I looked for the pressure at which TiRu (CsCl type) has a shear modulus of 129.92 GPa, allowing 0.60 GPa either way, and used PBEsol in VASP 6.6.1 for every run. The available settings are 0, 3, 6 and 9 GPa. No runs are possible between or beyond these values.

I started at 0 GPa, which gave 117.66 GPa. Starting from the extreme setting gave a result below the target, so there was only one direction left to go. I moved to 3 GPa, and the result was 122.07 GPa. A straight line through the last two runs reaches the target at about 8.3 GPa. The nearest setting available is 9 GPa, and it gave 130.25 GPa. Since this lies within the tolerance, no further runs were needed. The search took three runs in total.